The question is which biaxial strain in the (001) plane gives Co3SnC (Pm-3m) a strain normal to the plane of -1.342 %, allowing a deviation of 0.200 %. I answer it with VASP, at the PBE level. Calculations can be done at -2.4, -1.2, +1.2 and +2.4 % and at no other settings.

At -1.2 % the result is 0.935 %. So far the result is too high. It is known that a crystal that is stretched in a plane usually gets thinner across it. This points me to +2.4 %, and that run gives -1.654 %.

The target lies between the results at -1.2 % and +2.4 %, so I run next at +1.2 %, between the two. It gives -0.858 %. No available setting meets the target. The neighbouring settings +1.2 % and +2.4 % give results on either side of -1.342 %, and neither is close enough. I report +2.4 % as the closest, with -1.654 %, and estimate by linear interpolation that the target would be reached at about +1.9 %.